### Tuning the biaxial strain in the (010) plane to reach a chosen volume per atom for ScAl4InN6 (Cm)

For ScAl4InN6 (Cm), the question was which biaxial strain in the (010) plane would bring the volume per atom to 11.83 Å³, within 0.02 Å³. Runs with PET-MAD-S 1.6 in UPET were made to settle it. Only -1.5, -0.75, 0, +0.75 and +1.5 % were open to calculation, so the answer had to be chosen from among these values.

The first run, at 0 %, gave 11.73 Å³. At this stage the value was too low. It is known that stretching a crystal usually gives it more volume. The search therefore continued with +0.75 %, and the result was 11.84 Å³. The result was close enough to 11.83 Å³, within the tolerance, and the search stopped here.